**Tuning the density of Fe4Co2NiPd (P4mm) by strain along [110] under uniaxial stress**

Goal: a density of 9.168 g/cm³ for Fe4Co2NiPd (P4mm), within 0.005 g/cm³, by choice of strain along [110] under uniaxial stress. The runs are done with PBEsol in VASP. Only the settings -2, -1, 0, +1 and +2 % are available for runs.

The search begins at 0 %, with a result of 9.104 g/cm³.

It is known that stretching a crystal usually lowers its density. The value so far is too low, so the next run uses -2 %, with a result of 9.168 g/cm³.

The deviation from the target of 9.168 g/cm³ is within the tolerance, so no further runs are needed.